**Finding a crystal with a given defect formation energy among point defects in crystals that contain titanium**

The question here is which of 10 point defects in crystals that contain titanium has a defect formation energy of 1.373 eV, within 0.200 eV. The defect formation energy is calculated with r2SCAN+D3(BJ) in VASP, one candidate at a time.

For each candidate, the outward shift of the neighbours from earlier calculations is as follows.

| candidate | crystal structure | defect | mean outward shift of neighbours (Å) |
|---|---|---|---|
| TiSnTe2Se2 | Pm | Se vacancy (next to 2 Sn and 1 Ti), cell of 23 atoms | -0.03 |
| ZrTi2S6 | P-3m1 | S vacancy (site 1 of 3), cell of 35 atoms | 0.04 |
| HfTiTe2Se2 | P3m1 | Ti-on-Hf antisite, cell of 24 atoms | -0.06 |
| TiSnSeS3 | P3m1 | Se-on-Sn antisite, cell of 24 atoms | -0.02 |
| HfTiSe2S2 | Pm | Se-on-S antisite (next to 2 Hf and 1 Ti), cell of 24 atoms | 0.03 |
| Hf2TiSe6 | C2/m | Ti-on-Hf antisite, cell of 27 atoms | -0.07 |
| TiMoTe2Se2 | P3m1 | Te-on-Se antisite (next to 3 Mo), cell of 24 atoms | 0.05 |
| HfTiS4 | P-3m1 | S vacancy (next to 3 Hf), cell of 23 atoms | 0.05 |
| ZrTiSeS3 | P3m1 | Se vacancy, cell of 23 atoms | 0.24 |
| ZrTiSe2S2 | P3m1 | Zr vacancy, cell of 23 atoms | 0.18 |

Among point defects in crystals that contain titanium, a larger outward shift of the neighbours has mostly gone with a higher defect formation energy in earlier results. We use this to pick the next candidate. For the first candidate, the S vacancy in ZrTi2S6, the defect formation energy comes out as 3.720 eV. The value is too high, which points to a smaller outward shift of the neighbours. The next choice, the Ti-on-Hf antisite in Hf2TiSe6 at -0.07 Å, yields 0.837 eV. From a linear estimate based on the last two results, the target should lie at an outward shift of the neighbours of roughly -0.05 Å. We take the Ti-on-Hf antisite in HfTiTe2Se2, whose outward shift of the neighbours of -0.06 Å is nearest, and get 0.560 eV. The rule of thumb fails for the Ti-on-Hf antisite in HfTiTe2Se2, whose result lies further from the target. So the outward shift of the neighbours is not the only thing that counts. We continue the search. Since the value falls short of the target, the Se-on-Sn antisite in TiSnSeS3 was taken next because of its larger outward shift of the neighbours of -0.02 Å. The result is 2.031 eV. A linear estimate from the last two results points to an outward shift of the neighbours of about -0.04 Å. The closest candidate left is the Se vacancy in TiSnTe2Se2, at -0.03 Å. It gives 1.467 eV. That matches the target of 1.373 eV, so this crystal is the one sought.